At which biaxial strain in the (001) plane does the minimum direct gap of ZrHfO4 (P-4m2) reach 4.15 eV, to within 0.02 eV? We answer this with PBE calculations in CP2K 2026.2. Before these calculations, all structures had been relaxed with PBEsol. The set of possible settings is limited to 0, +0.5, +1 and +1.5 %.

Starting at +1 %, we get 4.27 eV.

The value is above the target. Since one run gives no direction, we try +0.5 % next, which gives 4.38 eV.

A straight line through the last two runs reaches the target at about +1.55 %. The nearest available setting is +1.5 %, which gives 4.16 eV.

This result is close enough to 4.15 eV, so we stop here.